Which of 13 crystals that contain oxygen has an exciton binding energy of 0.440 eV, within 0.040 eV? We calculated the exciton binding energy one candidate at a time with HSE06+BSE in VASP 6.6.1. Each structure was first relaxed with PBEsol, and these calculations started from the result.

Earlier calculations provide the refractive index at 589 nm with excitons for the candidates, as summarised in the table.

<table>
<tr><th>candidate</th><th>structure</th><th>refractive index at 589 nm, with excitons</th></tr>
<tr><td>BaSrTi2O6</td><td>Imm2</td><td>2.47</td></tr>
<tr><td>SrTiO3</td><td>R3c</td><td>2.47</td></tr>
<tr><td>LiTaO3</td><td>R3c</td><td>2.23</td></tr>
<tr><td>ZrHfO4</td><td>P2_1/m</td><td>1.86</td></tr>
<tr><td>Mg2GeO4</td><td>I-42d</td><td>1.75</td></tr>
<tr><td>HfTiO4</td><td>P2_1/m</td><td>1.98</td></tr>
<tr><td>MgHfAl2O6</td><td>R3</td><td>1.97</td></tr>
<tr><td>SiO2</td><td>C222_1</td><td>1.55</td></tr>
<tr><td>MgNb2O6</td><td>C2/m</td><td>2.17</td></tr>
<tr><td>KTaO3</td><td>R-3</td><td>1.95</td></tr>
<tr><td>SiO2</td><td>P3_221</td><td>1.59</td></tr>
<tr><td>HfSnO4</td><td>P2_1/m</td><td>1.84</td></tr>
<tr><td>TiZnO3</td><td>R-3</td><td>2.42</td></tr>
</table>

Earlier results for crystals that contain oxygen show that those with a higher refractive index at 589 nm with excitons mostly have a smaller exciton binding energy, which guides the choice among these candidates. We started with KTaO3, which gives 1.646 eV. Since the result is too high, we chose BaSrTi2O6, whose refractive index at 589 nm with excitons is higher at 2.47, and obtained 0.380 eV. As this falls short of the target, we moved to LiTaO3, a crystal with a lower refractive index at 589 nm with excitons (2.23), which gives 0.677 eV. A linear estimate from the last two results points to a refractive index at 589 nm with excitons of about 2.42. Among those left, TiZnO3 (2.42) is closest, with a result of 0.420 eV. The result falls within the tolerance, so this is the crystal the search was looking for.